We search 12 crystals that contain tantalum for one with a minimum direct gap of 2.84 eV within 0.10 eV, calculating minimum direct gap with mBJ in VASP for one candidate at a time. Crystal structures were relaxed beforehand with r2SCAN. The candidates and their known mean atomic mass:

```
candidate,mean atomic mass (u)
TaAlPb2O6 (Pmm2),72
ScTaPb2O6 (C2/m),74
Ta3NbN4 (C2),86
TaAsO4 (P-4m2),53
Ca2ScTaO6 (P4/mmm),40
TaIrGe (half-Heusler),149
Ta3NbN4O4 (Cm),63
TaPO5 (C2/c),42
TaBiO4 (Cmmm),76
SrCaTaGaO6 (I-4),47
LuYTaNbO8 (P2),55
TaInO4 (Cmmm),60
```

For crystals that contain tantalum, a smaller minimum direct gap is mostly found together with a higher mean atomic mass, according to earlier results. Candidates are chosen accordingly.

The first candidate, TaIrGe, gives a minimum direct gap of 1.83 eV. The result is too low. Next is a crystal with a lower mean atomic mass: Ta3NbN4, with 86 u. It gives 1.00 eV. Contrary to the rule, the result for Ta3NbN4 is further from the target. Mean atomic mass therefore does not fully control the result. Since the result is too low, SrCaTaGaO6 is chosen next for its lower mean atomic mass (47 u). Its calculation yields 5.46 eV. A straight line through the last two results places the target at a mean atomic mass of about 70 u. The closest remaining candidate is TaAlPb2O6 (72 u), which gives 2.40 eV. Assuming a straight line through the last two results, the target lies at a mean atomic mass of about 68 u. Ta3NbN4O4 (63 u) is closest and yields 2.91 eV. As this result lies within tolerance of the target value, this crystal is the one sought.